Here the search runs over 10 crystals with the rock-salt structure, seeking a minimum direct gap of 2.628 eV within 0.200 eV. We compute one candidate at a time, with WC in GPAW.

The table below gives the known mean atomic mass of each candidate.

| candidate | mean atomic mass (u) |
|---|---|
| ZnO | 41 |
| BaS | 85 |
| BaSe | 108 |
| GaN | 42 |
| LiH | 4 |
| PbTe | 167 |
| LiF | 13 |
| CaO | 28 |
| NaF | 21 |
| BaO | 77 |

The choice is guided by what earlier results show for crystals with the rock-salt structure, namely that a higher mean atomic mass mostly comes with a smaller minimum direct gap.

The search begins with BaSe, which gives 1.996 eV. That is too low, so next we take a crystal with a lower mean atomic mass: BaS, whose mean atomic mass is 85 u. It gives 2.096 eV. Too low. The next candidate, BaO, has a lower mean atomic mass (77 u) and gives 1.855 eV. This is a step in the wrong direction: BaO departs from the target despite the rule of thumb. So the mean atomic mass does not decide everything, and we carry on. To bring the value up, we pick GaN, whose mean atomic mass of 42 u is lower. This yields 2.522 eV. So this crystal is the answer, matching 2.628 eV closely enough.